# Selection of a crystal from films that contain aluminium by its work function

This section identifies a crystal among 9 films that contain aluminium whose work function equals 4.507 eV within 0.030 eV. Each candidate is calculated in turn with PBEsol in SIESTA.

The table below gives the mean nearest-neighbour distance of every candidate from earlier calculations.

```json
[
  {"candidate": "Al3Cu5Sn2(110)", "crystal structure": "–", "film": "10 Å, Sn at the surface", "mean nearest-neighbour distance (Å)": 2.57},
  {"candidate": "Al2CuAg2(010)", "crystal structure": "Immm", "film": "5.9 Å", "mean nearest-neighbour distance (Å)": 2.64},
  {"candidate": "AlCo2Si2(10-10)", "crystal structure": "P-3m1", "film": "10.2 Å", "mean nearest-neighbour distance (Å)": 2.27},
  {"candidate": "Li9Al4(001)", "crystal structure": "C2/m", "film": "10.3 Å", "mean nearest-neighbour distance (Å)": 2.71},
  {"candidate": "Ti3Al2Ga(001)", "crystal structure": "–", "film": "14 Å, Al at the surface", "mean nearest-neighbour distance (Å)": 2.75},
  {"candidate": "Al3NiCu(11-20)", "crystal structure": "P3m1", "film": "8.1 Å", "mean nearest-neighbour distance (Å)": 2.41},
  {"candidate": "AlCoCu(110)", "crystal structure": "half-Heusler", "film": "7.7 Å", "mean nearest-neighbour distance (Å)": 2.36},
  {"candidate": "Al2In(10-10)", "crystal structure": "CdI2 type", "film": "8.0 Å", "mean nearest-neighbour distance (Å)": 2.78},
  {"candidate": "AlRu(110)", "crystal structure": "CsCl type", "film": "16.8 Å", "mean nearest-neighbour distance (Å)": 2.58}
]
```

The choice of candidates follows a trend seen in earlier results for films that contain aluminium. In these, a larger mean nearest-neighbour distance usually comes with a smaller work function. We start with Ti3Al2Ga(001) and obtain a work function of 4.195 eV. The result lies below the target, which points to Al2CuAg2(010) with its smaller mean nearest-neighbour distance of 2.64 Å. It yields 4.170 eV. With Al2CuAg2(010), the value moves the wrong way, which shows that factors besides the mean nearest-neighbour distance matter. We proceed with further candidates. Since the result is too low, the next candidate has a smaller mean nearest-neighbour distance. Al3Cu5Sn2(110) (2.57 Å) gives 3.986 eV. The rule of thumb fails for Al3Cu5Sn2(110), whose result lies further from the target. The mean nearest-neighbour distance alone thus does not determine the result, and we continue. A smaller mean nearest-neighbour distance should raise the result, so we calculate Al3NiCu(11-20), with 2.41 Å, and find 4.512 eV. This crystal is therefore the one we look for, and the search ends.